Which of 10 crystals that contain titanium has a density of 3.28 g/cm³, within 0.10 g/cm³? To find out, I calculated the density with MACE-MPA-0+D3(BJ) in MACE for one candidate after another. For all candidates the mean atomic mass was known beforehand, as listed here.

```json
[
  {"candidate": "TiNiGe", "structure": "Pnma", "mean atomic mass (u)": 59.7},
  {"candidate": "ZrTi3S2O6", "structure": "C2/m", "mean atomic mass (u)": 32.9},
  {"candidate": "TiO2", "structure": "C2/m", "mean atomic mass (u)": 26.6},
  {"candidate": "Ca2ZrTiO6", "structure": "P4/mmm", "mean atomic mass (u)": 31.5},
  {"candidate": "TiHgCl2O2", "structure": "Pmm2", "mean atomic mass (u)": 58.6},
  {"candidate": "TiRhCl6", "structure": "C2", "mean atomic mass (u)": 45.4},
  {"candidate": "Zr2HfTiS8", "structure": "C222", "mean atomic mass (u)": 55.4},
  {"candidate": "Sr2HfTiO6", "structure": "P4/mmm", "mean atomic mass (u)": 49.8},
  {"candidate": "TiCd2SnO6", "structure": "R3", "mean atomic mass (u)": 48.7},
  {"candidate": "TiTa2SnO8", "structure": "I-42m", "mean atomic mass (u)": 54.7}
]
```

For crystals that contain titanium, the earlier data suggest a pattern: the mean atomic mass and the density mostly rise together. So when I needed a higher density, I looked at candidates with a higher mean atomic mass.

1. I calculated TiHgCl2O2 first. The result was 5.18 g/cm³.
2. The result was above the target, so the next run was TiRhCl6, with its lower mean atomic mass of 45.4 u. It gave 3.29 g/cm³.

With this result within the tolerance, the search is over after two runs, and this is the crystal I was after.